Task: among 12 crystals of space group P3m1 that contain nitrogen, find one with a mean nearest-neighbour distance of 2.04 Å (tolerance 0.01 Å). Method: SevenNet-l3i5, in SevenNet 0.13.0, one candidate per run.

Already available for all candidates is the mean atomic mass:

```
candidate,mean atomic mass (u)
Zr4TaV3C4N4,50.17
V4CN3,32.23
AlBN2,16.45
Al2WMoN4,48.72
AlGaAsN,46.41
Sc2GaN3,33.61
GaAs3N4,43.81
Ti2NbMo3N6,46.71
RuWCN,77.73
HfNbCrN3,60.90
ScZr3HfAlN2,69.01
AlIn3N4,53.43
```

For crystals of space group P3m1 that contain nitrogen, earlier results indicate that mean atomic mass and mean nearest-neighbour distance mostly rise together: a higher mean atomic mass usually means a larger mean nearest-neighbour distance. The next candidate is picked on this basis.

Run 1, Ti2NbMo3N6: 2.12 Å.

Too high, so a crystal with a lower mean atomic mass is next: Sc2GaN3, with mean atomic mass 33.61 u. It gives 2.04 Å.

The result matches the target 2.04 Å, so this is the crystal looked for. The search stops after two runs.